## Picking a crystal by its density of states near the Fermi level among crystals that contain vanadium

Which of these 9 crystals that contain vanadium has a density of states near the Fermi level of 0.68 states/eV per atom, within 0.01 states/eV per atom? We'll check them one by one, using MS-PBEl in VASP.

Earlier calculations gave the volume per atom for every candidate. The table lists them.

| candidate | volume per atom (Å³) |
|---|---|
| V2In (I4/mmm) | 15.950 |
| V2Sn (I4/mmm) | 15.714 |
| V2Si3Ge (Amm2) | 13.115 |
| V3Ga2WC2 (P3m1) | 12.212 |
| Ti2VSi2 (P4/mbm) | 14.585 |
| Ta2VCN2 (Pm) | 10.911 |
| VW2N3 (R32) | 9.697 |
| VMo2N3 (R32) | 9.617 |
| V2Ga (I4/mmm) | 13.813 |

Earlier results on crystals that contain vanadium tell us something. Volumes per atom and densities of states near the Fermi level mostly rise together there. A larger volume per atom points to a higher density of states near the Fermi level. That guides the search.

Start with Ti2VSi2. It comes out at 0.51 states/eV per atom. Too low. So next we want a larger volume per atom. That's V2In, at 15.950 Å³. It gives 0.68 states/eV per atom. This crystal fits. The search ends here.